This search concerns Si7Sn3 (I-4m2): which strain along [001] under uniaxial stress brings its uniaxial stress to -1.172 GPa, within 0.100 GPa? Each run is a calculation with PBEsol in VASP 6.6.1. Runs may be made at -1.5, -0.75, +0.75 and +1.5 %. No other settings are possible.

A first run is made at +1.5 %. It gives 1.206 GPa.
It is known that more stretching needs more tensile stress. With the current value too high, this points to -0.75 % as the next setting, which gives -0.617 GPa.
The last two runs, joined by a straight line, point to about -1.43 %. At -1.5 %, the nearest setting available, the result is -1.214 GPa.
The result lies within the tolerance of the target value, so the search is complete after three runs.